# Target density in crystals that contain gold

Using PET-OMat-S in UPET 0.3.1, the density is calculated for candidates from 13 crystals that contain gold in turn until one lies within 0.30 g/cm³ of 7.23 g/cm³.

For each candidate, the mean atomic mass is available in advance:

```
candidate     structure  mean atomic mass (u)
LaAuSb2          P4/nmm                   145
SrAu5            P6/mmm                   179
AgAu2Pt3             C2                   181
ZnNiAuRh          F-43m                   106
NaAu          CsCl type                   110
In2Au2SbAs2P       Pmm2                   116
Au3Se2          P-42_1m                   150
KAuS5              Ibam                    57
AlAu2Sn           P-6m2                   135
InCuAu2Sn2         Immm                   135
Cu3AuBr4         I4/mmm                    88
Sr3Au2              R-3                   131
In2AuBi           F-43m                   159
```

For crystals that contain gold, earlier results link a higher mean atomic mass with a higher density in most cases. Candidates are picked on that basis.

For the first candidate, NaAu, the density comes out as 8.32 g/cm³. The result is too high, so the next candidate has a lower mean atomic mass: ZnNiAuRh, at 106 u. It gives 12.51 g/cm³. The result for ZnNiAuRh moved away from the target, against the rule of thumb, so mean atomic mass alone does not decide the outcome. The search continues. To bring the value down, KAuS5 is calculated next, with a lower mean atomic mass of 57 u. It yields 3.36 g/cm³. On a linear estimate, the target corresponds to a mean atomic mass of about 78 u. Among the candidates not yet tried, Cu3AuBr4 is closest with 88 u. Its result is 7.03 g/cm³. The value falls inside the tolerance. This is the crystal the search was for.